**Picking one of the crystals that contain indium by its band gap**

The target is a band gap of 0.58 eV, with a tolerance of 0.08 eV. There are 10 crystals that contain indium to choose from. We calculate them one at a time, with PBEsol in the unnamed code. We already know the volume per atom for every candidate from earlier calculations. Here they are.

```
candidate,structure,volume per atom (Å³)
Ga15InAs16,I-43m,23.0
InPd2,Pnma,16.2
AlIn7N8,P3m1,14.7
K2NaInF6,Fm-3m,15.8
InSb,P4/mmm,28.1
MgInGaO4,R3m,11.7
InSb3,Fm-3m,25.8
CdIn2Se4,P-42m,28.2
GaIn,zinc blende,29.4
BaZrNbInO6,F-43m,13.8
```

We can use earlier results for crystals that contain indium. In these, a larger volume per atom usually comes with a smaller band gap. So the volume per atom helps us choose.

1. First we calculate AlIn7N8. The result is 0.11 eV.
2. This result is too low. So we pick a crystal with a smaller volume per atom. We choose BaZrNbInO6, whose volume per atom is 13.8 Å³. It gives 0.54 eV.

So this crystal matches the target of 0.58 eV. We can stop the search now.